Selection from crystals of three elements by maximum zone-centre phonon frequency without LO shift

It was to be found which of 13 crystals of three elements reaches a maximum zone-centre phonon frequency without LO shift of 207 cm⁻¹, within 30 cm⁻¹. For this, the candidates were calculated one at a time with PBEsol, using VASP. For each candidate the mean nearest-neighbour distance was known beforehand from earlier calculations, as shown in the following table.

| candidate | structure | mean nearest-neighbour distance (Å) |
|---|---|---|
| YNbPd | I4mm | 2.837 |
| YAgO2 | P6_3/mmc | 2.090 |
| BaAg2S2 | P-3m1 | 2.714 |
| GaAlAs2 | Pmc2_1 | 2.451 |
| Na2HgI4 | P-42m | 2.896 |
| Al3AsP2 | P-4m2 | 2.389 |
| ScAlNi2 | Heusler | 2.591 |
| Hf2Ni3S2 | R-3m | 2.341 |
| NbVO5 | Cm | 1.770 |
| HfZnO3 | R3c | 2.003 |
| ZnCo2Sn | P4/mmm | 2.550 |
| CaP2C | R-3m | 1.963 |
| SrSn2P2 | P-3m1 | 2.752 |

For crystals of three elements, a larger mean nearest-neighbour distance has been found in earlier results to go mostly with a lower maximum zone-centre phonon frequency without LO shift. The choice was guided by this.

The first candidate taken was CaP2C, and its maximum zone-centre phonon frequency without LO shift came out as 1283 cm⁻¹. The result exceeded the target, and Na2HgI4, whose mean nearest-neighbour distance was 2.896 Å, was chosen for its larger mean nearest-neighbour distance. It gave 165 cm⁻¹. A straight line through the last two results puts the target at a mean nearest-neighbour distance of about 2.861 Å. Of the candidates left, YNbPd comes nearest (2.837 Å), and it gave 201 cm⁻¹. This lies within the tolerance, and the search was stopped after three runs, with this crystal as the result.